In this example we had 10 crystals of space group I-4 and wanted to find one with a minimum direct gap of 1.1 eV, within 0.2 eV. We calculated the minimum direct gap with r2SCAN+rVV10 in VASP, one candidate at a time. As a first step, done beforehand, the crystal structures had been relaxed with PBE. The table below lists the mean atomic mass of each candidate, which was already known before the search.

```
candidate   mean atomic mass (u)
In5AsP4                    77.29
Ga2CdTe4                  108.89
ZrHfSi2O8                  37.82
WSnS4                      71.80
LiGeBO4                    22.05
CaHfTiPbO6                 56.96
AlNO4                      17.50
Ga2CdSe4                   81.11
Ga2HgTe4                  121.49
NaLaW2O8                   54.80
```

Our choice was guided by earlier results for crystals of space group I-4. In those, a higher mean atomic mass had mostly come with a smaller minimum direct gap.

As the first candidate we took Ga2CdTe4. The result was 1.4 eV.

Too high. We moved to a crystal with a higher mean atomic mass and chose Ga2HgTe4, at 121.49 u. Its result was 1.0 eV.

This crystal met the target of 1.1 eV within the tolerance, so we stopped.